Target: a formation energy of −1.18 eV/atom, within 0.10 eV/atom, among 12 crystals that contain niobium. Candidates are computed one by one using LDA in GPAW.

From earlier calculations, the candidates have the following mean nearest-neighbour distances:

```
candidate,structure,mean nearest-neighbour distance (Å)
NbAg2Rh,P4/mmm,2.62
Nb2Cr2SiC3,P3m1,2.13
NbInO4,P2/c,1.93
ZrNbC,P2/m,2.17
KYNb2O6,I-42m,2.09
Sr2NbSnO6,P4/mmm,2.16
TaNbAsP,Cm,2.52
Ti2NbAl10W3,P4mm,2.70
NbWS4,P-3m1,2.41
NbCu3Te4,P-43m,2.55
NbGaO4,P2/c,1.91
NbAlRu2,Heusler,2.63
```

Following earlier results for crystals that contain niobium, in which a larger mean nearest-neighbour distance mostly came with a higher formation energy, the choice is made accordingly.

For NbAg2Rh, the first candidate, the result is 0.15 eV/atom. Above the target, hence NbWS4 next, whose mean nearest-neighbour distance of 2.41 Å is smaller. Result: −1.13 eV/atom. The result is within tolerance, so this is the crystal sought, and the search ends after two runs.